Search for the strain along [0001] under uniaxial stress that gives Ti9Nb (P-6m2) the wanted volume per atom

Calculations with PBEsol (VASP) were used to establish which strain along [0001] under uniaxial stress brings the volume per atom of Ti9Nb (P-6m2) to 16.584 Å³, with a tolerance of 0.020 Å³. Runs are restricted to -3, -1.5, 0, +1.5 and +3 %.

At 0 %, the initial value is 16.757 Å³. Given that stretching a crystal usually gives it more volume, and that the value so far is too high, the next setting is −3 %. It gives 16.580 Å³.

With this value inside the tolerance, the search is complete. Between the runs, interpolation gives about −2.93 % as the setting for exactly 16.584 Å³.